Screening crystals that contain chlorine for a target minimum direct gap

Which of 10 crystals that contain chlorine has a minimum direct gap of 3.826 eV within 0.100 eV is determined by HSE06@PBE calculations in GPAW, one candidate at a time. The crystal structures were relaxed beforehand with PBE+D3(BJ). The candidates, with their known mean atomic mass:

<table>
<tr><th>candidate</th><th>mean atomic mass (u)</th></tr>
<tr><td>LiGaCl4 (C2/m)</td><td>36.4</td></tr>
<tr><td>Ba2SnPbCl8 (P4mm)</td><td>73.7</td></tr>
<tr><td>BiCl3 (P-31m)</td><td>78.8</td></tr>
<tr><td>LiAlNCl (R3m)</td><td>20.8</td></tr>
<tr><td>K2CaH2Cl2 (P4/mmm)</td><td>27.3</td></tr>
<tr><td>ZnCl2 (R-3m)</td><td>45.4</td></tr>
<tr><td>Re3Se4Cl (P-1)</td><td>113.7</td></tr>
<tr><td>Hg3Bi2S2Cl8 (C2/m)</td><td>91.2</td></tr>
<tr><td>CdHg3Cl8 (P-42m)</td><td>83.1</td></tr>
<tr><td>CdGeCl6 (R3)</td><td>49.7</td></tr>
</table>

Earlier results for crystals that contain chlorine show that those with a higher mean atomic mass mostly have a smaller minimum direct gap, which guides the choice. The first candidate is LiAlNCl, with a minimum direct gap of 5.737 eV. To lower the result, Ba2SnPbCl8 is chosen for its higher mean atomic mass of 73.7 u. It gives 4.012 eV. A straight line through the last two points meets the target at a mean atomic mass of about 79.4 u, so BiCl3 (78.8 u) is next. It gives 3.900 eV. This lies within tolerance, so this crystal is the one sought.